Question: at which biaxial strain in the (010) plane does the volume per atom of Ni2Pd (C2/c) reach 12.298 Å³, within 0.020 Å³? Answered with EAM calculations in LAMMPS. Runs are limited to -1.6, -0.8, 0, +0.8 and +1.6 %.

First run at 0 %: 12.412 Å³. The value so far is too high. Since stretching a crystal usually gives it more volume, the next setting is -0.8 %, which gives 12.302 Å³. That lies close enough to the target of 12.298 Å³, and the search stops here after two runs.